Tuning the lattice parameter a of KCdF3 (cubic perovskite) by pressure

The aim is to find the pressure that gives KCdF3 (cubic perovskite) a lattice parameter a of 4.27 Å, to within 0.01 Å. Runs with PBEsol in GPAW settle the question. Runs are available only at the following settings: 0, 3, 6 and 12 GPa.

Starting at 0 GPa, the calculation gives 4.38 Å.

So far the result is too high. It is known that pressure usually shortens the lattice parameters, which points the search toward 3 GPa. That run gives 4.32 Å.

A linear estimate from the last two runs points to about 5.5 GPa. The run is made at 6 GPa, the nearest available setting, and yields 4.27 Å.

That is within the tolerance, so the search ends here.

For reference, here are all the runs described above, in the order they were carried out.

| pressure (GPa) | a (Å) |
|---|---|
| 0 | 4.38 |
| 3 | 4.32 |
| 6 | 4.27 |